# A wanted surface energy sought among films with (001) faces that contain molybdenum

Calculations with PET-MAD-S 1.6 in UPET 0.3.1 are made for one candidate at a time, to find which of 9 films with (001) faces that contain molybdenum has a surface energy of 3.003 J/m² within 0.040 J/m².

The table below lists the mean nearest-neighbour distance of the candidates as known from earlier calculations.

```
candidate         crystal structure    film  mean nearest-neighbour distance (Å)
Mo(001)                         bcc   7.8 Å                               2.6445
Ta2Nb2Mo2C3(001)               C2/m   7.0 Å                               2.1177
WMo2(001)                      Fmmm  20.2 Å                               2.6972
Co2MoB4(001)                   Immm  12.4 Å                               1.9198
MoGe2(001)                     Pnma  17.1 Å                               2.5832
TiMo(001)                    P2_1/m  20.2 Å                               2.6109
MoSi2(001)                   I4/mmm   7.8 Å                               2.5174
Ti2MoSi6(001)                  C222  19.4 Å                               2.5354
In2MoO6(001)               P4_2/mnm   4.8 Å                               1.9554
```

Earlier results for films with (001) faces that contain molybdenum indicate that a larger mean nearest-neighbour distance mostly comes with a higher surface energy, and the candidates are chosen with this in mind. As the first candidate, Co2MoB4(001) is calculated, and its surface energy comes out as 2.439 J/m². The result falls short of the target, and a candidate with a larger mean nearest-neighbour distance is therefore chosen, namely MoSi2(001) (2.5174 Å). It yields 2.082 J/m². The value obtained for MoSi2(001) does not follow the expected tendency and moves away from the target. The mean nearest-neighbour distance alone is thus not decisive, and the search proceeds. As the value is too low, WMo2(001) is calculated next, its mean nearest-neighbour distance being larger at 2.6972 Å. The result is 2.975 J/m². This crystal matches the target of 3.003 J/m², and the search is stopped.